Here I determine, with PET-MAD-S 1.6 calculations in UPET, the share of Br replaced by I at which Cs2AgBiBr6 (Fm-3m) has a formation energy of -1.2046 eV/atom within 0.0100 eV/atom. The available settings are 0, 33.3, 66.7, 83.3 and 100 %, and I have no runs between them.

My first run is at 0 % and yields -1.4233 eV/atom.

The first run uses the setting at one end of the range and gives a value that is too low. Only settings on one side remain, so 66.7 % comes next. It gives -1.2456 eV/atom.

A straight line through the last two runs reaches the target at about 82 %. The nearest available setting is 83.3 %, which gives -1.2027 eV/atom.

With this, the search is done. The result is within the tolerance, and it took three runs.